# Picking one of the crystals that contain cadmium by its effective electron mass

Our task is to find a crystal. It should have an effective electron mass of 0.446 mₑ, within 0.040 mₑ. The candidates are 11 crystals that contain cadmium, and we calculate them one by one with PBEsol in VASP. We already know the band gap for every candidate from earlier calculations. Here they are.

```
candidate,band gap (eV)
Cd6Te2Se3S (Cm),0.445
Rb2CdI2Cl2 (I4/mmm),2.332
Na2CdS2 (Ibam),1.714
ZrHfCd2O6 (R3),2.493
CdPtF6 (R-3m),2.392
In2CdSe4 (Aem2),0.652
K4CdAs2 (R-3m),0.642
Be3CdF8 (C2/m),5.194
MgZn2Cd2Te5 (Imm2),1.058
Cd4P6ICl (C2),1.083
Cd3Pb2SeS4 (Imm2),0.946
```

The band gap is a good guide here. For crystals that contain cadmium, earlier results show that a larger band gap mostly means a larger effective electron mass. We choose candidates with this in mind.

1. Our first choice is CdPtF6. For it we obtain 1.242 mₑ.
2. This result is too high. So we pick a crystal with a smaller band gap. We choose Cd6Te2Se3S, whose band gap is 0.445 eV. It gives 0.052 mₑ.
3. A straight line through the last two results puts the target at a band gap of about 1.090 eV. Of the remaining candidates, Cd4P6ICl comes nearest (1.083 eV), and it gives 0.309 mₑ.
4. A linear estimate from the last two results places the target near a band gap of 1.423 eV. The closest remaining candidate is Na2CdS2, at 1.714 eV, giving 0.232 mₑ.
5. The result for Na2CdS2 moved away from the target. This goes against the rule of thumb. So the band gap is not all that counts. We continue the search. Since the value lies below the target, we choose Rb2CdI2Cl2, a crystal with a larger band gap (2.332 eV). It returns 0.419 mₑ.

This crystal fits. The search is over.